The task is to find the pressure that brings the lattice parameter a of Ta3V3GaGe (R3) to 6.8788 Å, within 0.0100 Å. Each run is a PET-MAD-S 1.6 calculation in UPET. Only the settings 0, 5, 10 and 20 GPa are open to us.

The search starts at 0 GPa, which gives 7.0081 Å. So far the value is too high. We know that pressure usually shortens the lattice parameters. The search therefore moves to 10 GPa. The result is 6.8782 Å. This meets the target within the tolerance. The search took two runs.